Sought: the biaxial strain in the (001) plane at which SrSbSe2F (P4/nmm) has a mean nearest-neighbour distance of 2.6224 Å, within 0.0020 Å. Calculated with SevenNet-l3i5+D3(BJ) in SevenNet. No settings other than -2.4, -1.2, 0, +1.2 and +2.4 % are available for runs.

At 0 % the result is 2.6061 Å. The current value is too low. It is known that stretching a crystal usually moves its atoms apart. The next setting is therefore +2.4 %, giving 2.6237 Å. That is close enough to the target, so the search stops here.